For SnSe (Pnma), the biaxial strain in the (100) plane is varied until the in-plane stress equals 1.37 GPa within 0.10 GPa. Each run is a rev-vdW-DF2 calculation in VASP 6.6.1. The set of permitted settings is -2.4, -1.2, +1.2 and +2.4 %. Runs outside this set are not possible.

A first calculation at -2.4 % returns -2.25 GPa. Value so far: too low. Known behaviour: more stretching needs more tensile stress. Next setting: +1.2 %, result 0.91 GPa. The result moved toward the target but did not reach it, so the search continues to +2.4 %, which gives 1.66 GPa. The results for the adjacent settings +1.2 % and +2.4 % enclose 1.37 GPa, yet each lies outside the tolerance. The closest result belongs to +2.4 % and amounts to 1.66 GPa. Joining the two results by a straight line gives an estimate of about +1.9 % for the target.